Selecting a crystal from crystals of space group Imm2 that contain arsenic by its minimum direct gap

To find the crystal among 12 crystals of space group Imm2 that contain arsenic whose minimum direct gap is 1.32 eV, within 0.06 eV, the candidates were calculated one by one with the unnamed plane-wave code at the r2SCAN level. The mean nearest-neighbour distance of each candidate is already known from earlier calculations and is listed in the table below.

```
candidate   mean nearest-neighbour distance (Å)
Ga5Sb2As3                                2.4887
In3AsP2                                  2.5704
Al2GaSb2As                               2.5358
AlGaInAs3                                2.4932
Al3SbAsP                                 2.4706
AlGa2Sb2As                               2.5296
Al5As2P3                                 2.3872
Al3AsP2                                  2.3845
Ga3AsP2                                  2.3731
Al5Sb3As2                                2.5325
Ga2InAs3                                 2.4806
Al2GaAs3                                 2.4566
```

The choice of candidates was guided by earlier results for crystals of space group Imm2 that contain arsenic, which show that those with a larger mean nearest-neighbour distance mostly have a smaller minimum direct gap.

The first candidate is Ga3AsP2, whose minimum direct gap comes out as 1.84 eV. This is too high, so the next candidate should have a larger mean nearest-neighbour distance: Al2GaAs3, with a mean nearest-neighbour distance of 2.4566 Å, which gives 1.99 eV. Against the rule of thumb, Al2GaAs3 moved the result further from the target, which shows that the mean nearest-neighbour distance alone does not decide the outcome, and the search goes on. Because the last result is too high, Al5Sb3As2 was taken next, as its mean nearest-neighbour distance of 2.5325 Å is larger, and the calculation gives 1.28 eV. That is within the tolerance, which identifies this crystal as the one being searched for.